Which share of Si replaced by In gives HfTi3Si8 (Amm2) the desired lattice parameter c

We ask at which share of Si replaced by In the lattice parameter c of HfTi3Si8 (Amm2) reaches 13.8997 Å, within 0.0100 Å. PBE calculations in VASP answer this. Calculations are available only at 0, 4.17, 6.25 and 12.5 %.

The first run, at 6.25 %, gives 13.9347 Å. The value lies above the target. A second run, at 4.17 %, gives 13.8942 Å and shows the direction. This is within the tolerance of the target, so the search stops. Interpolated, the setting for exactly 13.8997 Å is about 4.45 %.